For 13 crystals of space group R-3c that contain oxygen, the question is which one has a band gap of 3.84 eV, give or take 0.20 eV. The band gap of each candidate is calculated in turn with PW91 in GPAW 26.7.0. Before these calculations, the crystal structures had been relaxed with PBEsol.

Below, each candidate is shown with its mean atomic mass, which is available in advance.

| candidate | mean atomic mass (u) |
|---|---|
| LiAsO3 | 26.0 |
| CdCO3 | 34.5 |
| LiBiO3 | 52.8 |
| MgCO3 | 16.9 |
| YAlO3 | 32.8 |
| In2O3 | 55.5 |
| AlInO3 | 38.0 |
| LiZn3SbO6 | 38.3 |
| AlGaO3 | 28.9 |
| CaCO3 | 20.0 |
| Zn3AgSbO6 | 47.4 |
| ZnCO3 | 25.1 |
| Ti2O3 | 28.7 |

Earlier results for crystals of space group R-3c that contain oxygen show that those with a higher mean atomic mass mostly have a smaller band gap. This guides the choice of candidates.

1. Starting with AlInO3, the calculation gives 2.19 eV.
2. With the result too low, LiAsO3 follows, having a lower mean atomic mass of 26.0 u. It gives 2.54 eV.
3. That is too low, so a crystal with a lower mean atomic mass comes next: MgCO3, with 16.9 u. It gives 5.08 eV.
4. The last two results, joined by a straight line, point to a mean atomic mass near 21.3 u. Next is CaCO3, whose mean atomic mass of 20.0 u is the closest remaining. The result is 5.12 eV.
5. Contrary to the rule of thumb, CaCO3 took the value further from the target. Clearly mean atomic mass does not decide everything, and the search continues. Since the value is above the target, a candidate with a higher mean atomic mass is chosen: ZnCO3, at 25.1 u. Its result is 3.72 eV.

For ZnCO3, the result of 3.72 eV meets the target. In total, five runs were needed.